# Searching crystals that contain nitrogen for a wanted minimum direct gap

The aim here is to find, among 9 crystals that contain nitrogen, one with a minimum direct gap of 2.7 eV to within 0.2 eV. Each candidate is calculated in turn using r2SCAN+rVV10 in VASP. Before these calculations, all structures were relaxed with PBE+D3(BJ).

Each candidate's mean atomic mass is known in advance, as the following table shows.

```
candidate         mean atomic mass (u)
AlH4NF4 (I4/mcm)                 12.10
AlBN2 (Amm2)                     16.45
GaB5Sb3N3 (C2)                   44.26
ScB7N8 (Cm)                      14.54
ZnSiN2 (R3m)                     30.37
InB5Sb3N3 (C2)                   48.01
AlBN2 (P-3m1)                    16.45
GaH4NF4 (I4/mcm)                 16.38
Al2BAsN4 (Cm)                    24.47
```

Among crystals that contain nitrogen, earlier results indicate that the mean atomic mass and the minimum direct gap tend to move in opposite directions. This is used to guide the choice.

First up is Al2BAsN4, which gives 2.1 eV. The last result is too low, which points to a crystal with a lower mean atomic mass. For AlBN2 (P-3m1), with 16.45 u, we get 2.7 eV. This crystal fits the target of 2.7 eV, which ends the search.